This search looks for a crystal with a work function of 5.69 eV, within 0.05 eV, among 11 films that contain copper. The work function is calculated with PBEsol in VASP, one candidate at a time.

Earlier calculations provide the starting data. The table lists the mean nearest-neighbour distance for each candidate.

```
candidate	crystal structure	film	mean nearest-neighbour distance (Å)
Al2Cu(110)	antifluorite	6.1 Å	2.4781
Al3Cu2Ir(010)	Cmmm	18.8 Å	2.5602
CuPd(0001)	–	8 Å, Pd at the surface	2.5192
BaCu2AsP(100)	I4mm	4.1 Å	2.4401
CuAuSnBi(10-10)	–	7 Å, Bi at the surface	2.6374
CoCuSn2(10-10)	P-3m1	3.4 Å	2.5044
CuAuSn8(010)	C222	5.8 Å	2.7209
Cd3Cu2O5(110)	–	9 Å, Cu at the surface	2.0118
CoCu(100)	C2/m	16.2 Å	2.3999
CoCu5(001)	P2/m	12.4 Å	2.4732
CuAgO4(110)	Imma	4.1 Å	1.7826
```

For films that contain copper, earlier results show a trend. Where the mean nearest-neighbour distance is larger, the work function is mostly smaller. The choice of candidates follows this trend. The search begins with BaCu2AsP(100), which gives a work function of 4.50 eV. The value is too low. CoCu(100) is calculated next, because its mean nearest-neighbour distance of 2.3999 Å is smaller. The result is 4.97 eV. The result lies below the target. The search moves to a smaller mean nearest-neighbour distance. The next candidate is Cd3Cu2O5(110), with 2.0118 Å. It yields 5.70 eV. The sought crystal has been found. No further candidates are checked.